The task: find the pressure at which TaNb4N5 (R-3m) has a density of 9.849 g/cm³, within 0.008 g/cm³. We calculate with PBEsol in VASP 6.6.1. Here the calculation accepts only a few settings, namely 0, 1.5, 3, 4.5 and 6 GPa.

We start with 6 GPa and obtain 10.018 g/cm³. The last value is too high, and pressure raises the density. So we step to 3 GPa, where the calculation returns 9.934 g/cm³.

The last two runs, joined by a straight line, put the target at about 0.0 GPa. We take 0 GPa as the nearest setting and find 9.848 g/cm³. The result matches 9.849 g/cm³ within the tolerance, which ends the search.

The following table gathers each of these runs in the sequence we performed them.

| pressure (GPa) | density (g/cm³) |
|---|---|
| 6 | 10.018 |
| 3 | 9.934 |
| 0 | 9.848 |